### Finding the biaxial strain in the (100) plane that gives Si5Ge3C4 (Pm) a target strain normal to the plane

This workflow looks for the biaxial strain in the (100) plane that brings the strain normal to the plane of Si5Ge3C4 (Pm) to -1.5 %, with a tolerance of 0.2 %. The calculations use PET-OMAD-S in UPET 0.3.1. Calculations are possible at -1.6, -0.8, +0.8 and +1.6 %. Settings in between these values are not covered.

The first run, at -1.6 %, gives 1.6 %. A result that is too high can be corrected with a known relation, namely that a crystal that is stretched in a plane usually gets thinner across it. Following it, the search continues at -0.8 %, which gives 0.8 %. A straight line through the last two runs reaches the target at about +1.50 %. The nearest available setting is +1.6 %, which gives -1.4 %. With this result inside the tolerance, the workflow stops, having used three runs in total.